Screening crystals that contain lead for a target volume per atom

To find a volume per atom of 26.635 Å³ within 0.900 Å³ among 14 crystals that contain lead, we calculated the candidates one at a time with MACE-MPA-0 in MACE. The mean atomic mass is already known for every candidate and is listed below.

\begin{tabular}{lrr}
\hline
candidate & structure & mean atomic mass (u) \\
\hline
GeSn3Pb4 & Cm & 157.2 \\
SrZrTiPbO6 & Pmm2 & 53.0 \\
Si5Ge2PbC4 & R3 & 45.1 \\
Cd2PbS3 & P-3m1 & 88.0 \\
CaHf2Pb2 & P4/nmm & 162.3 \\
SrTiSnPbS6 & F-43m & 65.4 \\
HfRu2PbO6 & P4/mmm & 68.4 \\
CaHfPb2O6 & P4mm & 72.9 \\
SrTiSnPbO6 & F-43m & 55.7 \\
CaPbP & P-6m2 & 92.8 \\
SnPb5Te6 & C2/m & 160.0 \\
Si6SnPb & P-42m & 61.8 \\
CaPbB4C4 & I422 & 33.9 \\
HfTi2Pb3O9 & Cmmm & 69.3 \\
\hline
\end{tabular}

The choice is guided by earlier results for crystals that contain lead, where the volume per atom is mostly larger when the mean atomic mass is higher.

First up is CaHf2Pb2. Its volume per atom comes out at 28.450 Å³. Too high. We move to a lower mean atomic mass and try GeSn3Pb4 (157.2 u), which gives 37.396 Å³. The rule of thumb fails for GeSn3Pb4, whose result is further from the target. So the mean atomic mass alone isn't enough, and the search continues. Since that is too high, we pick CaPbP, whose mean atomic mass is lower at 92.8 u. Its result is 27.179 Å³. This is the crystal the search was after, found after three runs.